One at a time, candidates from 11 crystals of space group Cm are calculated with PBE in VASP until one shows a net spin moment per atom of 0.56 μB, within 0.05 μB. Previous calculations provide the density of states near the Fermi level for all candidates.

| candidate | DOS within 0.2 eV of the Fermi level (states/eV per atom) |
|---|---|
| MnFe5Ge2Sn2 | 0.5 |
| FeCoPd2 | 0.8 |
| CoNiPd2 | 1.2 |
| VFe5Ge2Sn2 | 0.6 |
| NiSnBi2O6 | 0.0 |
| NbVWO6 | 0.5 |
| FeRuBi2O6 | 0.5 |
| MgCuO2 | 0.7 |
| MnZnCd2O4 | 0.1 |
| MnFe5Co | 1.0 |
| Fe3NiB4 | 0.6 |

The choice of candidates rests on earlier results for crystals of space group Cm: in these, a higher density of states near the Fermi level usually comes with a larger net spin moment per atom.

The search starts with CoNiPd2, which gives 0.82 μB.

The value exceeds the target, so the search moves to a lower density of states near the Fermi level, taking MnFe5Co (1.0 states/eV per atom). Its result is 2.10 μB.

The result for MnFe5Co moved away from the target, against the rule of thumb, so the density of states near the Fermi level is not all that counts. The search goes on. Since the value is too high, MnZnCd2O4 is chosen next for its lower density of states near the Fermi level of 0.1 states/eV per atom. It yields 0.61 μB.

This crystal meets the target, and the search ends after three runs.